**A wanted elastic constant C12 and where to find it among crystals of space group P4/m**

In this example we search 13 crystals of space group P4/m for an elastic constant C12 of 117 GPa, allowing 6 GPa, and we calculate the elastic constant C12 of one candidate at a time with MACE-MPA-0 in MACE 0.3.16. Before starting, we list the formation energy of each candidate, which is known from earlier calculations.

```
candidate	formation energy (eV/atom)
Y4AlPd4Bi	-0.87
Fe5Rh4Ir	-0.02
Sr2ZrHfO6	-3.46
HfCd2SnO6	-2.03
CaZrB4C4	-0.32
Sr2HfNbO6	-3.21
Na2TaNbO6	-2.69
LaNdB4C4	-0.48
ZrNbPb2O6	-2.31
Al5CoNi4	-0.65
Sr2HfPbO6	-2.68
Sr2NbSnO6	-2.63
TaNbAg2O6	-2.03
```

Among crystals of space group P4/m, a higher formation energy has mostly gone together with a higher elastic constant C12 in earlier results. We use this trend to decide which candidate to try next. Beginning with CaZrB4C4, we find an elastic constant C12 of 289 GPa. Since the result is too high, Sr2ZrHfO6 comes next. Its formation energy of -3.46 eV/atom is lower. The calculation gives 87 GPa. By a linear estimate from the last two results, the target should lie at a formation energy of about -2.99 eV/atom. The candidate left that comes nearest is Sr2HfNbO6, with -3.21 eV/atom, and its result is 99 GPa. A linear estimate from the last two results places the target near a formation energy of -2.83 eV/atom. Among those left, Na2TaNbO6 comes closest with -2.69 eV/atom, and the calculation gives 69 GPa. The result for Na2TaNbO6 moved away from the target, against the rule of thumb, so the formation energy is evidently not all that counts. We nevertheless continue the search. As the last result is too low, we pick TaNbAg2O6, whose formation energy of -2.03 eV/atom is higher, and find 116 GPa. Since this is within the tolerance of the target, this crystal is the one we were looking for.